Finding the biaxial strain in the (001) plane that gives VW2 (Fmmm) a chosen volume per atom

Calculations with MACE-MPA-0, run in MACE 0.3.16, can tell us at which biaxial strain in the (001) plane the volume per atom of VW2 (Fmmm) comes to 15.62 Å³, within a tolerance of 0.02 Å³. It helps to keep in mind that the calculations cover just -1.6, -0.8, 0, +0.8 and +1.6 %, and nothing beyond these settings.

We begin at 0 %, which gives 15.42 Å³. It is known that stretching a crystal usually gives it more volume. Because the result obtained so far is too low, the next run uses +0.8 %, and it yields 15.53 Å³. A linear estimate from the last two runs puts the target near +1.45 %. The nearest setting we can use is +1.6 %, and it yields 15.63 Å³. The target of 15.62 Å³ has now been reached closely enough, and the search finishes after three runs.